Target for ScFeBi2O6 (R3): mean nearest-neighbour distance of 2.0868 Å, tolerance 0.0005 Å. The setting varied is biaxial strain in the (11-20) plane. Calculations use PET-OMat-S in UPET 0.3.1. Runs are possible only at 0, +1, +2 and +3 %.

At 0 % the result is 2.0905 Å. Too high on the first run, which already used an extreme setting. The search can only continue on the opposite side. +2 % gives 2.0840 Å. Drawing a line through the last two results gives about +1.1 %. At +1 % the result is 2.0871 Å. The target is met within tolerance after three runs. No further runs.